Exercise: at which shear strain between [001] and [100] does the band gap of SiO2 (P4_32_12) reach 7.50 eV, within 0.01 eV? We answer this with calculations using HSE06 in VASP 6.6.1. The atomic positions and cells had already been relaxed with LDA. A calculation is possible at 0, +2.25, +4.5 and +6.75 %, but at no other setting.

We start at +6.75 %. The result is 7.46 eV. Since the first run sits at the end of the range and gives a value that is too low, only one direction is open. We try +2.25 %. This gives 7.55 eV.

A straight line through the last two runs reaches the target at about +4.7 %. The nearest setting available is +4.5 %. It gives 7.50 eV. The result lies within the tolerance. We are done after three runs.